## Which of the films that contain silver has the desired work function

Among 11 films that contain silver, the task is to identify a crystal whose work function equals 3.8 eV within 0.1 eV. Each candidate in turn is calculated with PBE in Quantum ESPRESSO 7.5.

The following table collects the mean nearest-neighbour distance of every candidate, taken from earlier calculations.

| candidate | crystal structure | film | mean nearest-neighbour distance (Å) |
|---|---|---|---|
| AgAu(101) | P4/mmm | 14.4 Å | 2.91 |
| Cu2Ag(0001) | – | 7 Å, Cu at the surface | 2.71 |
| Al2CuAgAu(001) | – | 9 Å, Au at the surface | 2.56 |
| CuAgS2(010) | P2_1/c | 4.8 Å | 2.25 |
| AlAg(11-20) | R-3m | 5.9 Å | 2.67 |
| In3Ag2(10-10) | P-3m1 | 4.1 Å | 2.92 |
| CdAg2(001) | Immm | 9.0 Å | 2.89 |
| Ag2W3(110) | – | 11 Å, Ag at the surface | 2.74 |
| AgSn(111) | – | 10 Å, Sn at the surface | 2.93 |
| CoCu3Ag(010) | Imm2 | 5.5 Å | 2.55 |
| Ag2PdO2(010) | Immm | 6.8 Å | 2.15 |

For films that contain silver, it is known from earlier results that the mean nearest-neighbour distance and the work function mostly move in opposite directions: those with a larger mean nearest-neighbour distance tend to have a smaller work function. This served as a guide in choosing.

For CuAgS2(010), the first candidate, the work function is 5.8 eV. With the result too high, AgSn(111) is chosen next for its larger mean nearest-neighbour distance of 2.93 Å. It gives 3.8 eV. The result agrees with the target of 3.8 eV within the tolerance, and the search among the crystals ends here.